## Pressure needed for the target band gap of CaMgC2O6 (R-3)

Using PBEsol in Quantum ESPRESSO, we search for the pressure at which the band gap of CaMgC2O6 (R-3) equals 5.093 eV within 0.009 eV. Calculations can be run at 0, 4, 8 and 12 GPa and at no other settings.

We start at 12 GPa and obtain 5.170 eV.

Since the first run, at an extreme setting, came out too high, settings on only one side are left. Next: 4 GPa, giving 5.112 eV.

The last two runs, joined by a straight line, point to about 1.4 GPa. The nearest setting available is 0 GPa, which gives 5.066 eV.

Neither 0 GPa nor 4 GPa, adjacent among the available settings, comes within tolerance of the target, although 5.093 eV lies between their results. The nearer one is 4 GPa (5.112 eV). Interpolating linearly, the target would be reached at about 2.3 GPa.

Each run from this report appears below in the sequence in which it was made.

\begin{tabular}{lr}
\hline
pressure (GPa) & band gap (eV) \\
\hline
12 & 5.170 \\
4 & 5.112 \\
0 & 5.066 \\
\hline
\end{tabular}